Problem: which of 9 crystals of three elements has a density of 5.1 g/cm³, within 0.2 g/cm³? We calculate the density one candidate at a time, with optB88-vdW in SIESTA 5.4.2. The following table lists the mean atomic mass of each candidate, which is known beforehand.

| candidate | structure | mean atomic mass (u) |
|---|---|---|
| Al2CuRu3 | P-3m1 | 70 |
| Hf2CN | P4/mmm | 96 |
| GaInAs2 | P-4m2 | 84 |
| LiAlO2 | R3m | 16 |
| Si3Ge4C | P3m1 | 48 |
| AlInO3 | R32 | 38 |
| ScB3N4 | Imm2 | 17 |
| SrTiO3 | cubic perovskite | 37 |
| InAgO | Pma2 | 80 |

Among crystals of three elements, a higher mean atomic mass mostly goes with a higher density. This is known from earlier results. It helps us choose the next candidate. The first candidate is Hf2CN. Its density comes out as 13.1 g/cm³. The last result lies above the target. We pick ScB3N4, since its mean atomic mass of 17 u is lower. Its result is 2.6 g/cm³. From the last two points, a straight line predicts a mean atomic mass of roughly 36 u. The nearest remaining crystal is SrTiO3, with 37 u. It yields 5.0 g/cm³. The result agrees with the target 5.1 g/cm³ within the tolerance. The search ends with this crystal after three runs.